**The band gap of crystals that contain antimony: a search for a target value**

Among 8 crystals that contain antimony, which one has a band gap of 0.27 eV, within 0.03 eV? To answer this, we calculate the band gap with LDA in Elk 10.4.9, one candidate after another. Before these calculations, all structures were relaxed with PBEsol.

Below, the candidates appear with their known mean atomic mass.

| candidate | structure | mean atomic mass (u) |
|---|---|---|
| LiSbSe2 | R-3m | 71.66 |
| Al3Sb2As | I-4m2 | 66.56 |
| ScIrSb | P-62m | 119.65 |
| GaAlSb2 | R3m | 85.06 |
| BaMg2Sb2 | P-3m1 | 85.89 |
| Al4Bi2SbAs | P-4m2 | 90.32 |
| Li3Sb | P6_3/mmc | 35.65 |
| KSbO3 | R-3 | 41.77 |

For crystals that contain antimony, earlier results indicate that the mean atomic mass and the band gap tend to move in opposite directions. This informs which candidate to try.

The starting candidate is KSbO3. The value obtained is 2.74 eV.

The value is too high. A higher mean atomic mass is called for, so ScIrSb comes next (119.65 u). The result is 0.00 eV.

This is too low. The next candidate should have a lower mean atomic mass. We take Al4Bi2SbAs, with a mean atomic mass of 90.32 u. It gives 0.25 eV.

The result matches the target of 0.27 eV. This crystal is the one sought.